The task is to find, among 9 crystals of three elements, one with an electronic permittivity of 22.896 within 0.600. The electronic permittivity is calculated with PW91 in VASP, candidate by candidate. The table lists the band gap of each candidate as obtained in earlier calculations.

```
candidate,structure,band gap (eV)
Sr2OsH6,Fm-3m,2.4
ZrPtGe,half-Heusler,1.2
MgGeN2,R-3m,2.2
ScAl3N4,Pm-3m,2.1
Na3LiI4,P-43m,3.9
TiNiGe,half-Heusler,0.6
LaScO3,P3m1,3.5
Ca2OsH6,Fm-3m,2.7
Na3LiBr4,P-43m,4.3
```

Earlier results for crystals of three elements show that those with a larger band gap mostly have a lower electronic permittivity. This guides the choice.

1. Run 1, ScAl3N4: 6.579.
2. The value falls short, so we choose a smaller band gap. TiNiGe, with 0.6 eV, gives 22.592.

With the target, 22.896, met, this is the crystal sought. The search ends after two runs.